An ionisation energy of 4.42 eV, to within 0.07 eV, is the aim of a search among 8 single layers. Candidates are calculated one at a time with optB86b-vdW in VASP.

Values of the band gap, obtained in earlier calculations, are given for each candidate in the following table.

| candidate | band gap (eV) |
|---|---|
| Sc2Te2Se | 0.249 |
| BP | 0.936 |
| SnS | 1.360 |
| WMoS4 | 1.776 |
| HfS2 | 1.212 |
| SnTe | 0.666 |
| BiSbTeSe2 | 0.884 |
| MoS2 | 1.759 |

Earlier results for single layers indicate that a larger band gap mostly comes with a higher ionisation energy, and the candidates are chosen with this in mind.

For WMoS4, taken first, the ionisation energy is found to be 5.98 eV. Since the target has been exceeded, SnTe is chosen for its smaller band gap of 0.666 eV, and it gives 4.19 eV. A band gap of about 0.809 eV is estimated for the target by a straight line through the last two points. BiSbTeSe2, with 0.884 eV, comes nearest and yields 5.76 eV. The search ends without a match. The band gap of the wanted crystal is placed between 0.666 eV and 0.884 eV by the results so far and by the rule that guided the search. None of the candidates not yet tried lies in that range. Closest was SnTe, at 4.19 eV.